**The volume per atom of GaInS2 (P-6m2) as we varied the biaxial strain in the (0001) plane**

The question was at which biaxial strain in the (0001) plane the volume per atom of GaInS2 (P-6m2) would reach 23.05 Å³, within 0.03 Å³, and we answered it with LDA calculations in CP2K 2026.2. Only the settings 0, +0.75, +1.5 and +2.25 % are admissible for the calculations.

We started at 0 % and got 22.84 Å³. Since stretching a crystal usually gives it more volume, and our value was too low, we went to +0.75 % next. It came out at 23.06 Å³. This was close enough to 23.05 Å³, so no further runs were needed. Between the runs, an interpolation put exactly 23.05 Å³ at roughly +0.716 %.